### Tuning the mean nearest-neighbour distance of TaWSe4 (P-6m2) by biaxial strain in the (0001) plane

This section determines, by PBE+D3(BJ) calculations in VASP 6.6.1, the biaxial strain in the (0001) plane that brings the mean nearest-neighbour distance of TaWSe4 (P-6m2) to 2.5736 Å within 0.0007 Å. The set of permitted settings is restricted to 0, +0.5, +1 and +1.5 %.

Run 1: at 0 %, result 2.5654 Å. Present result: too low. Relevant relation: stretching a crystal usually moves its atoms apart. Next setting: +1 %. Result at +1 %: 2.5722 Å. The last step fell short of the target. A run further along, at +1.5 %, yields 2.5758 Å. No available setting meets the tolerance. The target 2.5736 Å lies between the results for +1 % and +1.5 %, which are neighbouring settings, but neither result is close enough. The closer of the two is +1 %, with 2.5722 Å. Linear interpolation between the two results reaches the target at about +1.19 %.